Choosing the pressure for Al2FeRu (P4/mmm) to reach a set volume per atom

The question here is at which pressure the volume per atom of Al2FeRu (P4/mmm) reaches 12.439 Å³, within 0.020 Å³. We answer it with SevenNet-0 calculations in SevenNet. Only the settings 0, 2, 4 and 6 GPa were available for the runs.

We begin at 0 GPa, which yields 12.852 Å³. Because pressure lowers the volume per atom, a result that is too high tells us which side of the range to try next. We therefore choose 4 GPa and obtain 12.557 Å³.

Drawing a straight line through the two most recent points gives roughly 5.6 GPa for the target. The closest setting we can use is 6 GPa, and it yields 12.432 Å³. This is within the tolerance, and the search ends with three runs in total.